Tuning the strain normal to the plane of Cs2TeCl6 (Fm-3m) by biaxial strain in the (001) plane

To establish the biaxial strain in the (001) plane at which the strain normal to the plane of Cs2TeCl6 (Fm-3m) equaled 1.8 % to within 0.2 %, a series of PBEsol calculations was run in CP2K 2026.2. Only the settings -2, -1, +1 and +2 % were available for the calculations.

The search began at +2 %, which gave −1.8 %. Because a crystal that is stretched in a plane usually gets thinner across it and the last result was too low, the search proceeded to −1 %. This run gave 0.9 %. A linear estimate based on the last two runs gave about −2.0 %, and the next calculation was made at the nearest setting, −2 %. It gave 1.7 %. This value fell within the tolerance, so the search was concluded after three runs.